A search among crystals of space group Pmm2 for a wanted volume per atom

Calculations with r2SCAN in VASP are used to search 12 crystals of space group Pmm2. The target is a volume per atom of 10.630 Å³, with a tolerance of 0.700 Å³. One candidate is calculated at a time. Each candidate is listed with its mean atomic mass, which is known beforehand.

```
candidate    mean atomic mass (u)
Nb3AlAgMo3                     88
Co2NiCu                        60
ZrHf2Nb                       135
PtRuW2                        166
Ta3NbS10                       68
Al2Ni2Cu3Ag                    59
YSc3Al2N6                      30
Hg4Te2SeS                     146
ZnHgTeSe                      118
TiWSi2                         72
ZrHfTi2Si4                     60
YHf2Nb                        135
```

The choice is guided by a trend. For crystals of space group Pmm2, those with a higher mean atomic mass mostly show a larger volume per atom.

A first calculation, for Hg4Te2SeS, gives a volume per atom of 31.631 Å³.

The result lies above the target. We therefore turn to a crystal with a lower mean atomic mass: Al2Ni2Cu3Ag, at 59 u. Its value is 12.457 Å³.

The value is too high. A lower mean atomic mass is called for, so YSc3Al2N6 comes next (30 u). The result is 11.057 Å³.

The result matches the target of 10.630 Å³. This crystal is the one sought.